The question to be answered is which of 11 crystals that contain aluminium has a volume per atom of 11.06 Å³, within 0.90 Å³. The volume per atom is calculated for one candidate at a time with PBE in CP2K 2026.2. The search is guided by the mean atomic mass, which is known for each candidate and given in the table below.

```
candidate            mean atomic mass (u)
Al2SbAs (R3m)                        62.7
GaAlAs2 (P4/mmm)                     61.6
AlOs2W (Heusler)                    147.8
AlTlSb2 (P-4m2)                     118.7
Al5CoRh4 (P4/m)                      60.5
Al3In3Sb2As2P2 (Cm)                  73.4
Sc2Al3InN6 (C2/m)                    30.8
HfNbAlC (P-3m1)                      77.6
AlGaCu2S4 (P-3m1)                    44.0
AlGa2In3Sb6 (P1)                    103.5
Al2CoNi (Cmmm)                       42.9
```

For crystals that contain aluminium, earlier results indicate that the volume per atom is mostly larger where the mean atomic mass is higher. This trend is used in choosing the next candidate.

AlOs2W is calculated first. The result is 14.49 Å³. This is too high, so a crystal with a lower mean atomic mass is taken next: AlTlSb2, whose mean atomic mass is 118.7 u. It gives 34.62 Å³. Against expectation, AlTlSb2 has taken the search further from the target. Thus the mean atomic mass alone does not decide the outcome, and further candidates must be tried. Since the result exceeds the target, the next candidate should have a lower mean atomic mass. Sc2Al3InN6 is chosen (30.8 u), and 10.50 Å³ is obtained. The search is concluded here, as this crystal gives the required value.